Setting the density of PbSb2O6 (P-31m) by means of biaxial strain in the (0001) plane

This section looks for the biaxial strain in the (0001) plane that gives PbSb2O6 (P-31m) a density of 6.946 g/cm³, within 0.010 g/cm³. All runs use r2SCAN in VASP. Calculations are available only at -4.5, -3, -1.5 and 0 %.

A first calculation at 0 % yields 6.857 g/cm³. A result that is too low calls for a change of setting. The change is chosen because stretching a crystal usually lowers its density. -3 % is taken next. It yields 7.039 g/cm³.

A linear estimate gives about -1.5 %. The run is made at -1.5 %, as close as the settings allow. The result is 6.945 g/cm³. The result matches the target of 6.946 g/cm³ within the tolerance. No further run is needed.